For Ca4Al6O13 (I-43m), the goal is a volume per atom of 16.31 Å³ within 0.07 Å³, and SevenNet-l3i5 calculations in SevenNet 0.13.0 are used to find the share of Ca replaced by Sr that achieves it. Runs were possible at 0, 25, 50, 75 and 100 % and at no other settings, which limits the question to these points.

We begin at 50 %, which yields 15.92 Å³. That value falls short of the target, but one run alone does not tell which way to move, so we add a run at 25 %, which gives 15.55 Å³. A straight line through the last two runs reaches the target at about 76 %. The nearest available setting is 75 %, which gives 16.29 Å³. This meets the target of 16.31 Å³ within the tolerance, and the search stops.